## Picking one of the crystals of space group Pmmm to match a formation energy

Among 9 crystals of space group Pmmm, I searched for a formation energy of −1.13 eV/atom within 0.10 eV/atom, running PBE in VASP 6.6.1 for one candidate at a time. The table lists the mean nearest-neighbour distance for each candidate, from previous calculations.

<table>
<tr><th>candidate</th><th>mean nearest-neighbour distance (Å)</th></tr>
<tr><td>BaSrTiSnO6</td><td>2.1711</td></tr>
<tr><td>Hf4TiSiGeSnO16</td><td>1.9447</td></tr>
<tr><td>MnFe4Pd2Pt</td><td>2.6542</td></tr>
<tr><td>HfWSiGe</td><td>2.6626</td></tr>
<tr><td>Cd3CS</td><td>2.3770</td></tr>
<tr><td>TiIrRu2O8</td><td>1.9739</td></tr>
<tr><td>ZrNbCN</td><td>2.2541</td></tr>
<tr><td>LiFeNiPt</td><td>2.5328</td></tr>
<tr><td>Hf2VWSi4</td><td>2.5710</td></tr>
</table>

Previous results for crystals of space group Pmmm say that a larger mean nearest-neighbour distance mostly means a higher formation energy, at least within this group. The search relies on that.

First candidate: BaSrTiSnO6, with a formation energy of −2.66 eV/atom. The result is too low. LiFeNiPt, whose mean nearest-neighbour distance is 2.5328 Å and so larger, gives −0.20 eV/atom. From a straight-line estimate the target should lie at a mean nearest-neighbour distance of about 2.3961 Å. Next is Cd3CS (2.3770 Å), giving 0.47 eV/atom. The result for Cd3CS moved away from the target, against the rule of thumb, so mean nearest-neighbour distance is not the only factor. Since the value is too high, a smaller mean nearest-neighbour distance is needed. ZrNbCN, with 2.2541 Å, gives −1.10 eV/atom. ZrNbCN is on target at −1.10 eV/atom. That took four runs.